# Target mean nearest-neighbour distance: a search through crystals of space group Cm

This search covers 11 crystals of space group Cm. It looks for a mean nearest-neighbour distance of 1.77 Å, within 0.04 Å. Each run is an r2SCAN+rVV10 calculation in VASP for a single candidate. The table lists the known mean atomic mass of each candidate.

```
candidate,mean atomic mass (u)
Si3Ge3Sn2,67.4
Bi3SbTe3SeS2,127.5
In6Sn3Te11Se,120.4
Sb4Te2Se3S,101.1
HgPbSe2,141.4
TiSn2Se2S4,63.5
ZnCd3Se2S2,78.1
Ga3In3Sb2N4,71.1
W3Te5Se,140.9
CuCNO,26.4
Y2AlBN4,34.0
```

For crystals of space group Cm, earlier results link the mean atomic mass to the mean nearest-neighbour distance. A higher mean atomic mass mostly means a larger mean nearest-neighbour distance. Candidates are chosen accordingly.

Sb4Te2Se3S is calculated first. It gives 2.85 Å. Since the value is too high, CuCNO follows. Its mean atomic mass of 26.4 u is lower. The calculation gives 1.37 Å. A straight line through the last two results puts the target at a mean atomic mass of about 46.6 u. Among those left, Y2AlBN4 comes nearest, at 34.0 u. It gives 1.77 Å. This crystal is the one sought. The search ends after three runs.